The task is to find the share of Mg replaced by Zn that brings the band gap of MgO (Pm-3n) to 2.422 eV within 0.080 eV. To this end, calculations were performed with PBE in VASP. It should be noted that results can be obtained only at 0, 16.7, 66.7 and 83.3 %.

The initial run was made at 66.7 % and produced 1.552 eV. The value falls short of the target, but from one run it cannot be told which way to go. A second calculation at 83.3 % was carried out for this reason and yielded 1.219 eV. A straight line through the last two runs reaches the target at about 23 %. The nearest available setting is 16.7 %, which gave 2.421 eV. This value agrees with the target of 2.422 eV within the tolerance, and the search ends here.